Our goal here is a change in volume per atom of -16.31 % for Na4TeO5 (P-1), within 0.50 %. We vary the pressure and calculate each setting with PBE in VASP 6.6.1. The runs are limited to 4, 8, 12 and 16 GPa, and nothing in between.

Running first at 8 GPa, we get -10.29 %.

That lands above the target. To see which way to go, we run a second time at 4 GPa and get -5.98 %.

Fitting a straight line to the last two results, we land at roughly 13.6 GPa. The closest setting is 12 GPa, and there we get -13.70 %.

A straight line through the last two runs hits the target at about 14.7 GPa. The nearest setting we can use is 16 GPa, and it gives -16.50 %.

So 16 GPa is our answer, with -16.50 %. It takes four runs to get there.